Strain along [110] under uniaxial stress and the density of GaIn3P4 (P-43m)

The runs below seek the strain along [110] under uniaxial stress at which GaIn3P4 (P-43m) has a density of 4.50 g/cm³, within 0.01 g/cm³. All of them were carried out with PET-OMat-S in UPET. The settings available for runs are -3.6, -2.4, -1.2 and 0 %, and each run uses exactly one of them.

A first calculation at 0 % returns 4.47 g/cm³. The result up to here was too low. Given that stretching a crystal usually lowers its density, the appropriate next setting was −2.4 %, and it gave 4.53 g/cm³. According to a linear estimate based on the last two runs, the target is reached at about −1.2 %. The nearest available setting is −1.2 %, where the result is 4.50 g/cm³. That result lies close enough to the target of 4.50 g/cm³, and no further runs were needed.